# Finding the biaxial strain in the (001) plane that gives AsF5 (I4/m) its target density

This part of the work searches over biaxial strain in the (001) plane for AsF5 (I4/m) until its density matches 3.392 g/cm³ to within 0.010 g/cm³, using PBE+D3(BJ) calculations in the unnamed code. Only -1.6, -0.8, 0, +0.8 and +1.6 % are open to us as settings for the runs.

Starting from +0.8 %, we get 3.232 g/cm³. Our current value is too low, and stretching a crystal usually lowers its density. That tells us which side to search, so the next setting was 0 %, giving 3.284 g/cm³. A linear estimate from the last two runs points to about -1.66 %. The nearest available setting is -1.6 %, and it gives 3.388 g/cm³. We are now within the tolerance of the target, so no further runs are needed. In total the search took three runs.